Crystals that contain carbon: finding a match for a target density

Out of 13 crystals that contain carbon, which one has a density of 8.0 g/cm³, within 0.2 g/cm³? We calculate density one candidate at a time with MACE-MPA-0 in MACE 0.3.16. We already have the mean atomic mass for every candidate, listed below.

```json
[
  {"candidate": "Hf2Mo2CN3", "structure": "P3m1", "mean atomic mass (u)": 75},
  {"candidate": "Si7Ge2C", "structure": "Cm", "mean atomic mass (u)": 35},
  {"candidate": "Zr2HfC3", "structure": "I4/mmm", "mean atomic mass (u)": 66},
  {"candidate": "ZrTa2C3", "structure": "C2/m", "mean atomic mass (u)": 82},
  {"candidate": "Ti2SnC", "structure": "P6_3/mmc", "mean atomic mass (u)": 57},
  {"candidate": "Ta2V2CN3", "structure": "P3m1", "mean atomic mass (u)": 65},
  {"candidate": "NbVC", "structure": "P3m1", "mean atomic mass (u)": 52},
  {"candidate": "TiTaCN", "structure": "R3m", "mean atomic mass (u)": 64},
  {"candidate": "TaSi3Ge2C2", "structure": "Cm", "mean atomic mass (u)": 54},
  {"candidate": "Zr3CN2", "structure": "C2/m", "mean atomic mass (u)": 52},
  {"candidate": "ZnNi3C", "structure": "Pm-3m", "mean atomic mass (u)": 51},
  {"candidate": "Hf2Ti2CN", "structure": "I-4m2", "mean atomic mass (u)": 80},
  {"candidate": "ZrHf2C2N", "structure": "P3m1", "mean atomic mass (u)": 81}
]
```

Earlier results for crystals that contain carbon show that those with a higher mean atomic mass mostly have a higher density. We can use that to guide the choice. Our first calculation is for ZrHf2C2N, and it gives 10.9 g/cm³. The value being too high, the search turns to TiTaCN, which has a lower mean atomic mass (64 u). Its calculated value is 10.2 g/cm³. Too high. Next is ZnNi3C, whose mean atomic mass is lower at 51 u, and it gives 8.0 g/cm³. So the search stops here: this crystal is the one, found after three runs.